The question is at which pressure the bulk modulus of NbP (I4_1md) reaches 188 GPa, within 3 GPa. We answer it with PET-OMAD-S calculations in UPET. Any run has to use one of 0, 3, 6 and 12 GPa. Settings in between are not available.

The first calculation is at 6 GPa, and it gives 203 GPa. That is too high. One run does not tell us which way to go, so we try 12 GPa next and get 231 GPa.

Drawing a line through the last two points puts the target near 2.8 GPa. We take 3 GPa, the closest option, and get 190 GPa. The result matches 188 GPa within the tolerance, which ends the search after three runs.

The table below lists every run described above, in the order they were made.

| pressure (GPa) | bulk modulus (GPa) |
|---|---|
| 6 | 203 |
| 12 | 231 |
| 3 | 190 |